### A search over biaxial strain in the (001) plane for the wanted volume per atom of MgBe3Ge4P8 (C2)

Here is the question. At which biaxial strain in the (001) plane does the volume per atom of MgBe3Ge4P8 (C2) reach 17.98 Å³, within 0.03 Å³? We answer it with r2SCAN calculations in VASP. There are runs at -2.25, -1.5, -0.75 and 0 %. Those are the only settings we can use.

At 0 %, the first run gives 18.60 Å³. Right now we are too high. From physics, stretching a crystal usually gives it more volume. So the next run should use -0.75 %. That run gives 18.39 Å³.

The last two runs define a straight line. That line reaches the target around -2.21 %. So we go to -2.25 %, which gives 18.00 Å³. This is close enough to 17.98 Å³. We are done, after three runs.